Problem: for ScAlN2 (P3m1), which biaxial strain in the (0001) plane brings the minimum direct gap to 2.769 eV within 0.020 eV? Each trial is a PBEsol calculation in Quantum ESPRESSO. Only the settings -4.5, -3, -1.5 and 0 % can be used for runs.

At 0 %, the first run gives 3.264 eV. Too high already at the end setting: this leaves only the settings on one side. Trying -1.5 % next gives 3.079 eV. By a straight line through the last two runs, the target lies at about -4.0 %. Running -4.5 %, the closest available, yields 2.777 eV. This is within the tolerance, and the search stops here, after three runs.